# Finding the biaxial strain in the (11-20) plane at which Mg2Ni (P6_222) reaches a target in-plane stress

The task is to bring the in-plane stress of Mg2Ni (P6_222) to 0.713 GPa, within 0.100 GPa, by changing the biaxial strain in the (11-20) plane. Each run is a PBEsol calculation in VASP 6.6.1. The available settings are -1, -0.5, +0.5 and +1 %. Runs at any other setting are not possible.

At +1 %, the first run gives 1.391 GPa. So far the result is too high. Because more stretching needs more tensile stress, the next setting is -0.5 %. It gives -0.740 GPa. The linear estimate from the last two runs is about +0.52 %. The closest setting we can use is +0.5 %. There the result is 0.709 GPa. That is within the tolerance, so the search stops here.

The next table gives every run from this text, from first to last.

| strain (%) | in-plane stress (GPa) |
|---|---|
| 1 | 1.391 |
| -0.5 | -0.740 |
| 0.5 | 0.709 |